Target: a band gap of 1.611 eV (within 0.010 eV) for CdS (zinc blende). The thickness of a film with (110) faces is varied and each setting is calculated with LDA in GPAW. Before these calculations, all structures had been relaxed with PBEsol. Calculations are available only at 6.2, 8.3, 10.4 and 12.5 Å.

The first run, at 10.4 Å, gives 1.404 eV.

Below target, direction unknown: a run at 6.2 Å gives 1.606 eV.

This is within the tolerance of the target, and the search ends after two runs.